Which of 12 crystals of space group P-43m has a band gap of 1.68 eV, within 0.07 eV? We calculate the band gap for one candidate at a time, with WC in Elk 10.4.9. We did not relax the structures again. They had been relaxed with r2SCAN before. The table gives the known mean atomic mass of each candidate.

| candidate | mean atomic mass (u) |
|---|---|
| Cu4I3Cl | 83.8 |
| Al3GaP4 | 34.3 |
| Cd4Se3S | 89.8 |
| Ge5C3 | 49.9 |
| ZnCd3S4 | 66.4 |
| AlIn3P4 | 61.9 |
| In4SbP3 | 84.2 |
| Cd4SeS3 | 78.1 |
| Cu4ICl3 | 60.9 |
| AlGa3P4 | 45.0 |
| In4SbAs3 | 100.7 |
| Be4SeS3 | 26.4 |

Earlier results hold a useful hint for crystals of space group P-43m. Those with a higher mean atomic mass tend to have a smaller band gap. So the mean atomic mass guides the search.

1. First we calculate In4SbAs3. Its band gap is 0.00 eV.
2. This lies below the target. So we move to a lower mean atomic mass. Ge5C3 has 49.9 u and gives 0.00 eV.
3. Too low. We need a lower mean atomic mass, so we take Be4SeS3 (26.4 u). It gives 2.51 eV.
4. A linear estimate through the two most recent results gives a mean atomic mass of about 34.2 u. Of the candidates still available, Al3GaP4 lies nearest at 34.3 u, and its result is 1.51 eV.

After four runs, the search stops. The results and the search rule point to a mean atomic mass between 26.4 u and 34.3 u. None of the remaining candidates lies there. The nearest value came from Al3GaP4: 1.51 eV.